The task is to determine the biaxial strain in the (0001) plane that brings the mean nearest-neighbour distance of Zr3Hf2TaN6 (P3m1) to 2.226 Å, allowing a deviation of 0.002 Å. Each run is a SevenNet-l3i5 calculation in SevenNet 0.13.0. Consider only -4.5, -3, -1.5 and 0 %, since runs at any other setting are not possible here.

The run at 0 % returns 2.255 Å.

The current result is too high. It is known that stretching a crystal usually moves its atoms apart. The search therefore moves to −1.5 %, which gives 2.241 Å.

From the last two runs, a linear estimate gives −3.1 %. The run at the nearest setting, −3 %, yields 2.227 Å.

The result is within the tolerance of the target value, so no further run is needed. The search took three runs.